The aim is to find, among 13 crystals of three elements, one with a minimum direct gap of 1.8 eV (tolerance 0.1 eV). Each candidate is calculated in turn with PBE in GPAW. Relaxation of the structures was done earlier with PBEsol. The mean atomic mass is already known for all candidates:

| candidate | structure | mean atomic mass (u) |
|---|---|---|
| MgZn2Se3 | Imm2 | 65 |
| Mg5Cd3Se8 | P222 | 68 |
| LiAgCl2 | R-3m | 46 |
| SiSn3O8 | R-3 | 43 |
| ZnSiN2 | Pna2_1 | 30 |
| Cd4Te3Se | P-43m | 114 |
| SrHfO3 | I4/mcm | 63 |
| GaAlP2 | Pmn2_1 | 40 |
| CaZnO2 | I4_1/amd | 34 |
| MgPbS2 | P3m1 | 74 |
| GaAl3N4 | P3m1 | 26 |
| Mg2PBr | P-6m2 | 40 |
| Pb3SeS2 | P-3m1 | 127 |

For crystals of three elements, earlier results mostly pair a higher mean atomic mass with a smaller minimum direct gap, and this guides the search.

The search begins with MgPbS2, at 1.3 eV. Too low. Next is SrHfO3, with the lower mean atomic mass of 63 u, giving 4.2 eV. A linear estimate from the last two results points to a mean atomic mass near 72 u, so we take Mg5Cd3Se8 (68 u), the nearest remaining, and get 1.8 eV. The target, 1.8 eV, is met within tolerance, so the search ends with this crystal after three runs.